Calculations with PBE in VASP are run on 11 crystals that contain cadmium, one after the other, until one has an elastic constant C33 of 79.29 GPa within 7.00 GPa.

The table below lists the formation energy of each candidate from earlier calculations.

```
candidate,formation energy (eV/atom)
Be2Cd2Te3Se (R3m),-0.3976
MgZnCd2O4 (P3m1),-1.4807
Zn5CdSeS5 (P3m1),-0.7388
ZrCdO3 (R32),-2.4279
Cd2AsCl (P3m1),-0.3992
Cd2AsBr (P3m1),-0.3727
CdHg4S5 (I-4m2),-0.2245
Zn2Cd2SeS3 (P3m1),-0.6725
Cd2AsI (P3m1),-0.3104
MgCdSeS (P3m1),-0.9789
Cd3SeS2 (P3m1),-0.6231
```

The choice is guided by earlier results for crystals that contain cadmium. In these, the elastic constant C33 is mostly lower where the formation energy is higher.

The first candidate is Cd2AsCl. Its elastic constant C33 comes out at 21.46 GPa.

The result falls short of the target. We move to Zn5CdSeS5, with a lower formation energy of -0.7388 eV/atom, and get 122.25 GPa.

Linear estimate: a formation energy of about -0.5941 eV/atom. Nearest candidate left: Cd3SeS2, with -0.6231 eV/atom. Result: 82.98 GPa.

This crystal is the one that was looked for.